The question is which share of Sb replaced by Se gives TaNbSb2 (Imm2) a lattice parameter a of 3.6761 Å, with a tolerance of 0.0030 Å. PET-OMat-S+D3(BJ) calculations in UPET settle it. Only the settings 0, 5.56, 10 and 25 % are available for calculation, and no values in between can be run.

The first run, at 10 %, gives 3.6546 Å. That lies below the target. To find the direction, a second run is made at 5.56 %, and it gives 3.6652 Å.

By a straight line through the last two runs, the target lies at about 1.0 %. Taking the nearest setting, 0 %, the result is 3.6778 Å. That result is within the tolerance, and the search stops after three runs.